Calculations with r2SCAN, run in the unnamed plane-wave code, can tell us at which strain along [110] under uniaxial stress the volume per atom of ScS (rock salt) comes to 17.76 Å³, within a tolerance of 0.01 Å³. The calculations can only be carried out at a fixed set of settings, namely 0, +0.75, +1.5 and +2.25 %.

At 0 %, the starting point, the result is 17.66 Å³. With the current result too low, physics offers a clear hint: stretching a crystal usually gives it more volume. Following that hint, the search moves to +1.5 %, which gives 17.76 Å³. The value now falls within the accepted range around the target, so the search is complete after two runs.